Which biaxial strain in the (001) plane gives MgSiO3 (Cmcm) a minimum direct gap of 6.532 eV, within 0.030 eV? Runs with SCAN+rVV10 in VASP are carried out until this is settled. The crystal structures had been relaxed with HSE06 before these calculations. Only the settings -3, -2, -1 and 0 % can be used in the calculations.

A first calculation is made at -2 %. The result is 6.354 eV. The result falls short of the target. With only one run, the direction is not yet known, so -1 % is tried next, giving 6.171 eV.

From the last two runs, a linear estimate gives about -3.0 %. The next run is made at -3 %, the setting closest to it, with the result 6.528 eV. The result falls within the tolerance, and the search stops after three runs.